This section records a search for the biaxial strain in the (111) plane that brings the minimum optical phonon frequency of Si (diamond) to 494.9 cm⁻¹, with a tolerance of 2.0 cm⁻¹. All runs use r2SCAN in VASP 6.6.1. Calculations are available only at the following settings: -2.4, -1.2, +1.2 and +2.4 %.

Starting at −2.4 %, the result is 531.2 cm⁻¹. The search proceeds to +1.2 % and obtains 506.4 cm⁻¹. This follows from the first run, made at the edge of the range, having returned too high a value, which left only one side to explore. On a straight line through the two latest runs, the target falls at about +2.9 %. At +2.4 %, the nearest setting, the value is 493.5 cm⁻¹. This value is acceptable, being within the tolerance, and the search concludes with three runs in all.